Here I looked for the biaxial strain in the (11-20) plane that gives Al4GaInN6 (P3m1) a mean nearest-neighbour distance of 1.929 Å, allowing a deviation of 0.001 Å. All runs used MACE-MPA-0+D3(BJ) in MACE. One thing to be aware of is that the setting cannot be varied freely. Runs are possible at 0, +0.8, +1.6 and +2.4 % and at no other values.

I started at 0 %, which gives 1.912 Å. The current result is too low, and stretching a crystal usually moves its atoms apart. Putting those two together, the next setting to try was +1.6 %. It gave 1.929 Å. That is close enough to 1.929 Å, so no further runs were needed.